At which biaxial strain in the (001) plane does the volume per atom of Fe2Ni9Pt (P4/mmm) come to 11.72 Å³, within 0.01 Å³? I used MACE-MPA-0 calculations in MACE to find out. My runs can be set up at 0, +1, +2 and +3 % and nowhere else.

The first run, at 0 %, gives 11.53 Å³.
The current value is too low. From physics, stretching a crystal usually gives it more volume. The next setting is therefore +2 %, and there the value is 11.72 Å³.
That result lies close enough to the target of 11.72 Å³, and the search stops after two runs.